The aim is to find, among 14 tin-doped crystals, a crystal whose substitution energy comes to -1.3 eV within 0.2 eV. The substitution energy of one candidate at a time is calculated with PBEsol in the unnamed code. Earlier calculations give the distance to the site's neighbours of each candidate, and these values are listed in the following table.

```
candidate   crystal structure                      defect  mean distance to neighbours (Å)
V2O5                     C2/c  Sn-doped, cell of 42 atoms                            2.010
TiAlCu2               Heusler  Sn-doped, cell of 32 atoms                            2.683
Al2CuRu                P4/mmm  Sn-doped, cell of 32 atoms                            2.818
Si4GeC3                  Amm2  Sn-doped, cell of 32 atoms                            2.417
AlSb              zinc blende  Sn-doped, cell of 32 atoms                            2.638
MnCo2Si               Heusler  Sn-doped, cell of 32 atoms                            2.520
Ga3In2AsN4                 P1  Sn-doped, cell of 30 atoms                            2.133
CoNiSi2                Pmc2_1  Sn-doped, cell of 32 atoms                            2.554
Al6Ge5                   R-3c  Sn-doped, cell of 44 atoms                            2.777
Al2NiO4                spinel  Sn-doped, cell of 56 atoms                            2.064
Ti                     P6/mmm  Sn-doped, cell of 36 atoms                            2.966
Ti2GaC               P6_3/mmc  Sn-doped, cell of 32 atoms                            2.957
Bi2TeO2                I4/mmm  Sn-doped, cell of 25 atoms                            2.292
Ta3N5                    Cmcm  Sn-doped, cell of 48 atoms                            2.161
```

Earlier results for tin-doped crystals show that those with a larger distance to the site's neighbours mostly have a lower substitution energy, and this guided the choice of candidates.

A first calculation, for Sn-doped V2O5, returns 4.5 eV. Since the value lies above the target, the search moves to a larger distance to the site's neighbours and takes Sn-doped Ti (2.966 Å), which yields -1.2 eV. That result matches the target of -1.3 eV, so this crystal is the one that was sought.